# Search among crystals of space group R-3m for a given maximum lasting d-shell moment

The question is which of 10 crystals of space group R-3m has a maximum lasting d-shell moment of 1.752 μB, within 0.070 μB. The maximum lasting d-shell moment is calculated for one candidate at a time with PBEsol+DMFT in w2dynamics 1.1.5 on the bands of Quantum ESPRESSO 7.5. The crystal structures had been relaxed with r2SCAN before these calculations. The calculations assume a paramagnet at 600 K.

Each candidate's maximum instantaneous d-shell moment, known from earlier calculations, appears in the following table.

| candidate | max. instantaneous moment of a d shell (μB) |
|---|---|
| PdRuO2 | 1.50 |
| NiPdO2 | 1.53 |
| TaPd | 0.78 |
| Mn5Si2 | 2.52 |
| ZrFe6Ge4 | 2.24 |
| TiNbC2 | 1.65 |
| BaNi4O8 | 1.81 |
| CoNiSe2 | 1.28 |
| CoNiS2 | 1.25 |
| CoNiO2 | 1.09 |

Earlier results for crystals of space group R-3m show that those with a larger maximum instantaneous d-shell moment mostly have a larger maximum lasting d-shell moment, and this guides the choice. A first calculation, for CoNiSe2, yields a maximum lasting d-shell moment of 1.013 μB. Too low. Next comes BaNi4O8, whose maximum instantaneous d-shell moment is larger, at 1.81 μB, and its result is 1.728 μB. That value lies close enough to 1.752 μB, and this crystal ends the search after two runs.